Looking through crystals of two elements for a given density

Of 12 crystals of two elements, I want the one whose density is 13.19 g/cm³, within 0.20 g/cm³. Calculations with PBE in VASP are done for one candidate at a time. The following table gives the known mean atomic mass for every candidate.

```
candidate    structure  mean atomic mass (u)
MoSb         rock salt                   109
LiTa3         P6_3/mmc                   137
TlSi2         fluorite                    87
GaSb5           P6/mmm                   113
Rb2Ir      cubic Laves                   121
RuSn3             R-3m                   114
Be6S              P4mm                    12
Al2Ru3           P-3m1                    71
InSb2             Cmcm                   119
Si4Ge             R-3m                    37
BeSb            P4/mmm                    65
Zr3H             Pm-3n                    69
```

Among crystals of two elements, the mean atomic mass and the density have mostly risen together in earlier results: where the mean atomic mass is higher, the density is usually higher. The search uses this as a guide.

First candidate: Al2Ru3, with a density of 7.92 g/cm³. Too low, so I pick LiTa3, whose mean atomic mass is higher at 137 u. Its result is 13.22 g/cm³. This is the crystal that was looked for, so the search ends here.